### Searching crystals that contain bismuth for a target mean nearest-neighbour distance

Using PBEsol in VASP 6.6.1, the mean nearest-neighbour distance is calculated candidate by candidate until one of the 12 crystals that contain bismuth comes within 0.04 Å of 3.05 Å.

Already available for all candidates is the mean atomic mass, given in this table.

| candidate | structure | mean atomic mass (u) |
|---|---|---|
| Ba2ZnBi2 | Ibam | 151.60 |
| Ca4BiAs | I4mm | 74.04 |
| BaBi2Cl8 | C2/m | 76.26 |
| In12BiSb4AsP6 | Cm | 97.28 |
| BaCa2PbBiSbS | I4mm | 112.50 |
| NaZr2BiO6 | P4mm | 51.04 |
| CuBiSe2 | R-3m | 107.62 |
| NbVBi2O8 | I-4m2 | 57.48 |
| Cs2InBiCl6 | P4/mmm | 80.23 |
| SrBiNO2 | I4/mcm | 68.52 |
| MgReBiSb | I4/mmm | 135.31 |
| Ga3InBi2N6 | P31m | 68.83 |

Earlier results for crystals that contain bismuth show that those with a higher mean atomic mass mostly have a larger mean nearest-neighbour distance. This guides the choice of candidates. A first calculation for In12BiSb4AsP6 yields a mean nearest-neighbour distance of 2.61 Å. That is too low, so a crystal with a higher mean atomic mass comes next: MgReBiSb, with 135.31 u. It gives 2.91 Å. With the result too low, Ba2ZnBi2 follows, having a higher mean atomic mass of 151.60 u. It gives 3.04 Å. For Ba2ZnBi2, the result of 3.04 Å meets the target. In total, three runs were needed.